## Which of the crystals that contain tantalum has the bulk modulus we want?

The search here runs through 16 crystals that contain tantalum, looking for a bulk modulus of 364.03 GPa within 9.00 GPa. Each candidate is calculated in turn with PBEsol, using the unnamed code. Earlier calculations already give the volume per atom of each candidate, as the table shows.

```
candidate    structure  volume per atom (Å³)
TiTaMo2           P4mm                  16.0
Zr2TaGe6          C222                  16.9
TaWSi2Ge2         Cmmm                  14.6
Ta2WC3            Cmcm                  10.7
Ta2RuW          P4/mmm                  16.0
TiTaNbC3          I4mm                  10.7
ZrTaNb2N4         P4mm                  10.8
TiTaGe          I4/mmm                  16.7
TaNbN2             P-6                  11.2
Mg2TaSb3O12       Cmm2                  11.4
Ti2TaPd3Ge3       Amm2                  15.3
TaNb2C3            R32                  11.3
TaWSiC            Pmm2                  13.4
TaMoN2            Pmm2                  10.3
TaMoC2             R3m                  13.1
Sr4TaRhO8         C2/m                  13.9
```

Among crystals that contain tantalum, a larger volume per atom has mostly gone together with a lower bulk modulus in earlier results, and that pattern guides the search.

Starting with ZrTaNb2N4, the calculation gives 317.94 GPa. Since the value is below the target, TaMoN2 follows, its volume per atom of 10.3 Å³ being smaller. It returns 366.32 GPa. That meets the target: TaMoN2 gives 366.32 GPa, after two runs in all.